**A target minimum optical phonon frequency and where to find it among crystals of space group Imm2**

The task is to find, among 10 crystals of space group Imm2, one with a minimum optical phonon frequency of 84 cm⁻¹ (within 2 cm⁻¹). Candidates are calculated one by one using PBEsol in VASP 6.6.1.

Here is the mean nearest-neighbour distance of each candidate, from earlier calculations.

| candidate | mean nearest-neighbour distance (Å) |
|---|---|
| Al2Se2S | 2.287 |
| In2Se2S | 2.491 |
| Zn2BeSe2S | 2.293 |
| Al5AsP4 | 2.376 |
| Al2B3As2P3 | 2.104 |
| CdHg2S3 | 2.535 |
| Ga2Se2S | 2.303 |
| CaSc2TiO6 | 1.961 |
| Al2Ga2InSb5 | 2.678 |
| BaSi6N8 | 1.788 |

The choice is guided by earlier results for crystals of space group Imm2. There, crystals with a larger mean nearest-neighbour distance mostly had a lower minimum optical phonon frequency.

1. Candidate one is BaSi6N8, which gives 91 cm⁻¹.
2. The result is too high. We move to CaSc2TiO6, whose mean nearest-neighbour distance is larger at 1.961 Å, and get 83 cm⁻¹.

This crystal meets the target, and we stop.